Crystals of two elements screened for Young's modulus

We look for a Young's modulus of 124 GPa, within 10 GPa, among 12 crystals of two elements. Each candidate gets its own MACE-MPA-0 calculation in MACE. Earlier calculations give the mean nearest-neighbour distance for each candidate. The values are listed below.

<table>
<tr><th>candidate</th><th>mean nearest-neighbour distance (Å)</th></tr>
<tr><td>Si3Sn (P3m1)</td><td>2.436</td></tr>
<tr><td>VSi2 (P6_222)</td><td>2.475</td></tr>
<tr><td>TiW2 (CdI2 type)</td><td>2.735</td></tr>
<tr><td>CdTe (rock salt)</td><td>3.072</td></tr>
<tr><td>PtW3 (Pm-3n)</td><td>2.568</td></tr>
<tr><td>CoCu (C2/m)</td><td>2.459</td></tr>
<tr><td>KH (rock salt)</td><td>2.827</td></tr>
<tr><td>Mg2Ag5 (C2/m)</td><td>2.902</td></tr>
<tr><td>MnAu (CsCl type)</td><td>2.786</td></tr>
<tr><td>BN (zinc blende)</td><td>1.574</td></tr>
<tr><td>AlW2 (Fmmm)</td><td>2.658</td></tr>
<tr><td>RuMo3 (Fm-3m)</td><td>2.702</td></tr>
</table>

Among crystals of two elements, those with a larger mean nearest-neighbour distance mostly have a lower Young's modulus. We use this trend to choose the next candidate. The first candidate is CoCu. Its Young's modulus comes out at 184 GPa. This is too high. The next candidate should have a larger mean nearest-neighbour distance. AlW2, at 2.658 Å, gives 223 GPa. AlW2 does not follow the rule of thumb. Its result lies further from the target. The mean nearest-neighbour distance is clearly not the only factor, and the search goes on. Since the result is too high, the next choice is Mg2Ag5, with a larger mean nearest-neighbour distance of 2.902 Å. The calculation gives 66 GPa. A linear estimate from the last two results points to a mean nearest-neighbour distance of about 2.812 Å. The closest candidate left is KH, with 2.827 Å. Its result is 30 GPa. Contrary to the rule of thumb, KH moved the result away from the target. The mean nearest-neighbour distance does not account for everything. More candidates follow. Since the result is too low, the next choice is RuMo3, with a smaller mean nearest-neighbour distance of 2.702 Å. The calculation gives 123 GPa. Its result meets the target of 124 GPa. This crystal is the answer.